### Selecting films that contain antimony by ionisation energy

Which of 14 films that contain antimony has an ionisation energy of 4.74 eV, within 0.05 eV? Candidates are calculated one after another with r2SCAN+rVV10 in VASP. Structural relaxation preceded these calculations and was done with PBE. From earlier calculations, the band gap of every candidate is already known:

| candidate | crystal structure | film | band gap (eV) |
|---|---|---|---|
| GaAlSb2(11-20) | P3m1 | 11.0 Å | 1.15 |
| KMgSb(100) | P4/nmm | 19.4 Å | 1.43 |
| In3SbP2(100) | Imm2 | 8.7 Å | 1.33 |
| GaInSb2(11-20) | P3m1 | 9.1 Å | 1.11 |
| Zr2Rh2BiSb(11-20) | R3m | 9.0 Å | 0.29 |
| Ge2Sb2Te5(010) | Cm | 12.2 Å | 0.58 |
| Ga3SbP2(010) | Imm2 | 18.2 Å | 0.68 |
| Al4SbAsP2(010) | Cm | 8.1 Å | 1.38 |
| InSb(11-20) | wurtzite | 11.7 Å | 0.93 |
| Si15Sb2N18(0001) | – | 7 Å, Sb at the surface | 1.70 |
| Ga5Sb3As2(11-20) | R3m | 8.5 Å | 0.94 |
| KSbS2(001) | C2/c | 5.9 Å | 1.71 |
| Ga3SbAs2(010) | Imm2 | 18.8 Å | 0.63 |
| BSb(110) | zinc blende | 9.3 Å | 0.33 |

In earlier results for films that contain antimony, crystals whose band gap is larger mostly had a higher ionisation energy. The search follows this rule within the family.

For GaInSb2(11-20), the first candidate, the calculation gives 4.99 eV.

With the result too high, InSb(11-20) is chosen for its smaller band gap of 0.93 eV. It returns 4.92 eV.

Linear estimate: a band gap near 0.47 eV. The closest remaining candidate is Ge2Sb2Te5(010), at 0.58 eV, with a result of 4.71 eV.

Here the crystal that was looked for is found, and no further candidates are needed.